Mg3Zn2CdO6 (P3m1): choosing the pressure to reach a given minimum direct gap

I searched for the pressure at which the calculated minimum direct gap of Mg3Zn2CdO6 (P3m1) equals 3.21 eV within 0.01 eV. All runs used mBJ in VASP 6.6.1. I took the structures from an earlier relaxation with PBEsol. Only a fixed set of settings could be run, namely 0, 2.5, 5 and 7.5 GPa.

A first run at 5 GPa resulted in 3.30 eV. Too high a value and no indication of direction led to a second run, at 0 GPa, which yielded 3.21 eV. This is within the tolerance, so the search ended there after two runs.